**A search over films that contain nickel for a given density of states near the Fermi level**

We want to find, among 11 films that contain nickel, one with a density of states near the Fermi level of 0.751 states/eV per atom, give or take 0.020 states/eV per atom. I calculate the density of states near the Fermi level with PBE in VASP for one candidate after the other. We already have the mean nearest-neighbour distance of each candidate from earlier calculations. I have listed them here:

```
candidate        crystal structure                     film  mean nearest-neighbour distance (Å)
LaNiSi2(001)                  Cmcm                    6.2 Å                                2.536
Mg5Ni2O7(110)                    –  10 Å, Ni at the surface                                2.057
NiPtSn2(010)                  Pnnm                    7.1 Å                                2.615
NiPdGe(010)                   Amm2                   22.2 Å                                2.411
NiCu5(001)                    P2/m                    6.2 Å                                2.524
LaNiIrAs2(100)              P4/nmm                    8.7 Å                                2.524
Ni2PtSi6(11-20)              P-3m1                    5.9 Å                                2.336
CoNi2IrSi4(010)                  –  12 Å, Co at the surface                                2.300
NiGe(100)                     Pnma                   10.8 Å                                2.376
Al2CoNi(110)                P4/mmm                    4.1 Å                                2.473
Ni4Pt3(100)                   C2/m                    5.3 Å                                2.513
```

The choice was guided by earlier results for films that contain nickel, where those with a larger mean nearest-neighbour distance mostly had a higher density of states near the Fermi level.

1. The first candidate was Mg5Ni2O7(110), with a density of states near the Fermi level of 0.258 states/eV per atom.
2. Too low, so the search moved to a larger mean nearest-neighbour distance. The next candidate, CoNi2IrSi4(010) with 2.300 Å, gave 0.470 states/eV per atom.
3. The result lies below the target. The next candidate was NiPdGe(010), with a larger mean nearest-neighbour distance of 2.411 Å, and it gave 0.336 states/eV per atom.
4. The result for NiPdGe(010) did not follow the rule of thumb and moved away from the target. The mean nearest-neighbour distance is clearly not the only thing that matters, so I kept going. Since the result is below the target, I moved to a larger mean nearest-neighbour distance and took LaNiSi2(001) (2.536 Å), which gave 0.757 states/eV per atom.

That matches the target of 0.751 states/eV per atom within the tolerance, so this is the crystal I was looking for. It took four runs to find it.